# Setting the minimum direct gap of BaZnSO (Cmcm) by strain along [100] under uniaxial stress

This memo records a search for the strain along [100] under uniaxial stress at which BaZnSO (Cmcm) has a minimum direct gap of 2.410 eV, within 0.006 eV, using PBEsol in Quantum ESPRESSO 7.5. Calculations can be carried out for -3, -2, -1 and 0 % only, and at no other setting.

The first run, at 0 %, gives 2.360 eV. Result of the first run, made at an extreme setting: too low. This leaves settings on one side only. -2 % is run next and gives 2.449 eV. From a straight line through the two latest results, the target falls at roughly -1.1 %. The closest available setting is -1 %. It yields 2.408 eV. This is within tolerance of the target, and the search ends.

The table below lists every run described above, in order of execution.

<table>
<tr><th>strain (%)</th><th>minimum direct gap (eV)</th></tr>
<tr><td>0</td><td>2.360</td></tr>
<tr><td>-2</td><td>2.449</td></tr>
<tr><td>-1</td><td>2.408</td></tr>
</table>